We ask at which thickness of a film with (110) faces the work function of Cu (fcc) reaches 4.615 eV, within 0.008 eV. PBEsol calculations in Quantum ESPRESSO 7.5 answer this. Calculations are available only at 3.8, 8.8, 13.9 and 18.9 Å.

The first run, at 13.9 Å, gives 4.474 eV.
This is too low. One run does not show which way to go. A second run at 18.9 Å gives 4.456 eV.
The direction was wrong. So we turn back and run at 8.8 Å. It gives 4.479 eV.
Still short of the target. A run further on, at 3.8 Å, yields 4.613 eV.
This value is close enough to 4.615 eV. The search is complete after four runs.